Finding the right biaxial strain in the plane normal to [001] for a chosen energy above the undeformed crystal in MgO (rock salt)

We set out to find which biaxial strain in the plane normal to [001] gives MgO (rock salt) an energy above the undeformed crystal of 5.2 meV/atom, within 1.0 meV/atom, by calculating with r2SCAN in the unnamed plane-wave code. The calculations can only be run at a fixed set of settings, however: -3, -2.5, -2, -1.5, -1 and -0.5 %.

A first calculation at -0.5 % comes out at 0.5 meV/atom.

At this point the value is too low. It is well established that the energy rises as the crystal is deformed further, so -1 % is the sensible next step. It gives 2.1 meV/atom.

That moved in the right direction but fell short, so we go further, to -1.5 %, and get 4.8 meV/atom.

The result is within the tolerance, so the search finishes after three runs.